The biaxial strain in the (001) plane is sought at which the mean nearest-neighbour distance of Nb2W2Mo (C2/m) comes to 2.66 Å, to within 0.01 Å. Runs use LDA with VASP 6.6.1. The entries for this crystal cover -3, -2, -1 and 0 % and no other settings.

A first calculation at 0 % yields 2.70 Å. So far the value is too high. It is known that stretching a crystal usually moves its atoms apart. Accordingly −2 % is tried next and yields 2.66 Å. The result lies within the tolerance, and the search stops here.